We set out to find which share of In replaced by Ga gives MgZn2In2O6 (R3m) a lattice parameter b of 3.296 Å, within 0.010 Å, by calculating with LDA in SIESTA 5.4.2. The choice is limited, as the calculations can be carried out only at 0, 25, 50, 75 and 100 %.

At 100 %, the starting point, the result is 3.195 Å. The search began at an extreme setting, and the result came out too low. That leaves settings on one side only. Trying 75 % next gives 3.245 Å. A straight line through the last two runs reaches the target at about 50 %. The nearest available setting is 50 %, which gives 3.294 Å. That lies within the tolerance, and no further runs are needed.